At which biaxial strain in the (0001) plane does the density of CaAl2Si2 (P-3m1) reach 2.338 g/cm³, within 0.006 g/cm³? Calculations with PBE in VASP 6.6.1 answer this. Calculations can be done for 0, +1, +2 and +3 % and for no other setting.

A run at +3 % comes first. It gives 2.258 g/cm³. The value so far is too low. We know that stretching a crystal usually lowers its density. This points to +2 % as the next setting. It gives 2.288 g/cm³. The last two runs, joined by a straight line, hit the target near +0.3 %. The closest available setting is 0 %, which gives 2.352 g/cm³. The results at 0 % and +2 % bracket the target. So we try +1 %, which lies between them. The result is 2.320 g/cm³. Neither 0 % nor +1 % gives a result within the tolerance. Their results lie on either side of 2.338 g/cm³. Of the two, 0 % comes closer, with 2.352 g/cm³. A straight line through both results meets the target at about +0.4 %.

The table gives each run in the sequence in which it was done.

| strain (%) | density (g/cm³) |
|---|---|
| 3 | 2.258 |
| 2 | 2.288 |
| 0 | 2.352 |
| 1 | 2.320 |